We want to know the share of Ge replaced by C at which Si7Ge8Sn (F-43m) has a shear modulus of 166.7 GPa, to within 6.0 GPa. The runs below were done with LDA in the unnamed plane-wave code. Keep in mind that runs exist for 0, 12.5, 62.5, 87.5 and 100 % only.

We start at 62.5 %, which gives 79.6 GPa. That is too low, and one run alone does not show which way to go, so a second run is made at 12.5 %. It gives 54.6 GPa. The value moved in the wrong direction. A run on the other side, at 87.5 %, gives 123.5 GPa. Right direction, not far enough. The next run is at 100 %, which gives 168.8 GPa. That is close enough to the target of 166.7 GPa, and the search ends after four runs. An interpolation between the runs suggests that exactly 166.7 GPa corresponds to about 99.4 %.